Target for this search: an elastic constant C12 of 209.7 GPa, within 4.0 GPa, among 11 crystals of space group P-6m2. Candidates are calculated in turn with PBE in GPAW 26.7.0. From earlier calculations, mean nearest-neighbour distance is already known for each candidate:

| candidate | mean nearest-neighbour distance (Å) |
|---|---|
| BaAlGa | 2.963 |
| Ni2SbAs | 2.494 |
| Cs3IBr2 | 3.750 |
| Ba3Te2Se | 3.461 |
| La2Se2S | 2.924 |
| TiNbAlC | 2.322 |
| Al4P2S3 | 2.408 |
| Y2Se2S | 2.771 |
| Ta2AsP | 2.565 |
| Na3BrCl2 | 2.892 |
| TaNbN2 | 2.232 |

For crystals of space group P-6m2, earlier results indicate that elastic constant C12 mostly falls where mean nearest-neighbour distance is larger. The search uses this to pick candidates.

For the first candidate, Ba3Te2Se, the elastic constant C12 comes out at 20.3 GPa.

Since the result is too low, TaNbN2 is chosen next for its smaller mean nearest-neighbour distance of 2.232 Å, and it gives 208.2 GPa.

Here the result is within the tolerance around the target 209.7 GPa, so this is the crystal sought.